Finding the biaxial strain in the (0001) plane that gives Ti2TaNbN4 (R3m) a chosen in-plane stress

In this part I wanted to find out at which biaxial strain in the (0001) plane the in-plane stress of Ti2TaNbN4 (R3m) reaches 5.323 GPa, within 0.600 GPa. To answer this I ran calculations with PET-OMAD-S in UPET 0.3.1. The settings available to me were -1.6, -0.8, +0.8 and +1.6 %, and no others.

At −0.8 %, where I began, the value came out as −3.093 GPa.

The value so far was too low. Since more stretching needs more tensile stress, I moved to +0.8 %, which gave 2.712 GPa.

Using the last two runs for a linear estimate, I expected the target at roughly +1.52 %. At +1.6 %, the closest setting I had, the result was 5.203 GPa.

That is close enough to the target of 5.323 GPa, and the search ended after three runs.

For reference, the table gives each of these runs in the sequence I ran them.

```
strain (%)	in-plane stress (GPa)
-0.8	-3.093
0.8	2.712
1.6	5.203
```